Sought is the pressure at which CaCO3 (R-3c) has a lattice parameter a of 4.9679 Å (within 0.0020 Å). Calculations with PET-OMat-S in UPET are used for this. No settings other than 0, 5, 10 and 20 GPa are accessible for the runs.

The first run is made at 0 GPa, and 5.0529 Å is obtained. Because pressure usually shortens the lattice parameters, a value that is too high indicates on which side the next setting should lie. The setting 10 GPa was taken and yielded 4.9740 Å. The search is continued in the same direction, to 20 GPa. This gives 4.9678 Å. The target of 4.9679 Å is reached within the tolerance. No further settings were tried.

All runs described above are listed in the table below, in the order in which they were carried out.

```
pressure (GPa)   a (Å)
0               5.0529
10              4.9740
20              4.9678
```